Of 8 crystals of space group R-3m that contain indium, one is sought whose mean nearest-neighbour distance is 2.4753 Å, within 0.0200 Å. Runs use PET-OMat-S in UPET 0.3.1, one candidate after another. The mean atomic mass of each candidate is already known and is listed below.

```
candidate   mean atomic mass (u)
Li4InAuPb2                  94.2
Sc7InN8                     33.8
In2SbAs                    106.6
Sc2InB2N5                   29.6
InHgO2                      86.9
Li4InAuSn2                  72.1
Sc6InN7                     34.5
Li4InAuGe2                  60.6
```

For crystals of space group R-3m that contain indium, earlier results link a higher mean atomic mass with a larger mean nearest-neighbour distance in most cases. That trend steers the choice of candidate.

For Li4InAuPb2, the first candidate, the mean nearest-neighbour distance is 2.8421 Å. That is too high, so next comes a crystal with a lower mean atomic mass: Li4InAuGe2, at 60.6 u. It gives 2.6834 Å. Since the value is too high, Sc6InN7 is chosen for its lower mean atomic mass of 34.5 u. Its result is 2.2643 Å. The search ended without a match. The results so far and the rule guiding the search put the mean atomic mass of the wanted crystal between 34.5 u and 60.6 u. No untried candidate falls in that range. The closest result was that of Li4InAuGe2, at 2.6834 Å.